Which of 14 crystals of space group P-4m2 had a minimum direct gap of 1.95 eV, within 0.08 eV? To find out, we calculated the minimum direct gap of one candidate at a time, using r2SCAN in the unnamed plane-wave code. The following table shows the mean nearest-neighbour distance for each candidate, taken from earlier calculations.

```
candidate    mean nearest-neighbour distance (Å)
Al2GaInN4                                  1.940
Al3CuP2Te2                                 2.457
MgCdS2                                     2.476
HfSn3O8                                    2.026
Al2GaBiSb4                                 2.723
Ga3CuAs2Se2                                2.427
Ti2Pt2SiGe                                 2.550
NbAlO4                                     1.896
ZrGeO4                                     1.939
LuTaO4                                     2.068
Al3CuP2S2                                  2.321
Al2AsP                                     2.402
HgPbSe2                                    2.763
Zn3CdS4                                    2.365
```

Our choice was guided by earlier results for crystals of space group P-4m2. In those, a larger mean nearest-neighbour distance had mostly come with a smaller minimum direct gap. As the first candidate we took MgCdS2. The result was 2.63 eV. Since the value was too high, the next candidate needed a larger mean nearest-neighbour distance. We took Al2GaBiSb4 (2.723 Å), which gave 0.68 eV. The last two results defined a straight line, which met the target at a mean nearest-neighbour distance of about 2.562 Å. We chose Ti2Pt2SiGe (2.550 Å) as the closest match and obtained 1.09 eV. At this point the search stopped without a match. Based on the results so far and the rule that guided the search, the crystal we wanted should have had a mean nearest-neighbour distance between 2.476 Å and 2.550 Å, but none of the untried candidates fell in that range. The closest result came from MgCdS2, with 2.63 eV.